Selecting a crystal from the films with (110) faces by its maximum atomic spin moment

Among 12 films with (110) faces, we searched for one with a maximum atomic spin moment of 0.838 μB, within 0.100 μB, calculating one candidate at a time with SIESTA 5.4.2 at the PBE level.

From earlier calculations, the mean nearest-neighbour distance is available for all candidates. These values are listed below.

\begin{tabular}{lrrr}
\hline
candidate & crystal structure & film & mean nearest-neighbour distance (Å) \\
\hline
Ni(110) & fcc & 9.9 Å & 2.4179 \\
MnSb4(110) & – & 8 Å, Sb at the surface & 2.7541 \\
AlCo2Ru(110) & – & 8 Å, Ru at the surface & 2.4512 \\
FeNi(110) & – & 9 Å, Fe at the surface & 2.4863 \\
AlFe(110) & CsCl type & 6.0 Å & 2.4867 \\
Fe3Ni5Ru2(110) & – & 9 Å, Ru at the surface & 2.4935 \\
Ga2Fe3Co5(110) & – & 10 Å, Ga at the surface & 2.4199 \\
Co(110) & fcc & 3.7 Å & 2.3182 \\
Hf2Fe3Co5(110) & – & 10 Å, Hf at the surface & 2.4363 \\
BeFeNi2(110) & P4/mmm & 7.2 Å & 2.2791 \\
CrAu4(110) & I4/m & 13.8 Å & 2.8419 \\
MnSb3P(110) & – & 8 Å, P at the surface & 2.5199 \\
\hline
\end{tabular}

For films with (110) faces, earlier results indicate that the maximum atomic spin moment is mostly larger where the mean nearest-neighbour distance is larger. We use this to guide the choice. The search starts with AlCo2Ru(110), which yields a maximum atomic spin moment of 1.361 μB. The value lies above the target, and the next candidate, Ni(110), has a smaller mean nearest-neighbour distance of 2.4179 Å. It yields 0.791 μB. The search therefore ends with this crystal, which is the one that was sought.